Among 14 crystals that contain iron, the search is for one with a net spin moment per atom of 1.75 μB within 0.07 μB, using vdW-DF-cx calculations in SIESTA, one candidate at a time. Structures used here come from an earlier relaxation with PBE. Earlier calculations give the density of states near the Fermi level of each candidate, as listed below.

```
candidate           DOS within 0.2 eV of the Fermi level (states/eV per atom)
MnFe4Ni3Pt2 (Pm)                                                          0.7
FeNiC2O6 (R-3)                                                            0.8
Ba2TaFeO6 (P4/mmm)                                                        0.2
FeCo4 (Immm)                                                              1.0
FeNi3 (Cu3Au type)                                                        0.7
CrFe3O6 (R3)                                                              0.6
Fe3Pt (Cu3Au type)                                                        1.1
Cr3Fe3Sn2 (P-6m2)                                                         0.7
Fe3Co2Ni (P-3m1)                                                          1.2
La2VFeO6 (P4/mmm)                                                         0.4
Fe3Ni4Hg (Pmmm)                                                           0.8
BaFeSbF (P4/nmm)                                                          0.8
La2CrFeO6 (P4/mmm)                                                        0.4
La2MnFeO6 (P4/mmm)                                                        0.3
```

Guiding the choice is a trend seen in earlier results for crystals that contain iron, where a higher density of states near the Fermi level mostly goes with a larger net spin moment per atom. For La2MnFeO6, the first candidate, the net spin moment per atom comes out as 0.64 μB. Too low. Next comes FeNiC2O6, whose density of states near the Fermi level is higher, at 0.8 states/eV per atom, and its result is 0.22 μB. This does not follow the rule of thumb: FeNiC2O6 lies further from the target than before, so more than the density of states near the Fermi level is involved. The search continues. With the result too low, Fe3Co2Ni is chosen for its higher density of states near the Fermi level of 1.2 states/eV per atom. It yields 2.07 μB. The last two results, joined by a straight line, point to a density of states near the Fermi level near 1.1 states/eV per atom. Next is Fe3Pt, whose density of states near the Fermi level of 1.1 states/eV per atom is closest, and it gives 2.11 μB. The result for Fe3Pt moved away from the target, against the rule of thumb, so the density of states near the Fermi level is not all that counts. The search continues. With the result too high, FeCo4 is chosen for its lower density of states near the Fermi level of 1.0 states/eV per atom. It yields 1.80 μB. That value lies close enough to 1.75 μB, and this crystal ends the search after five runs.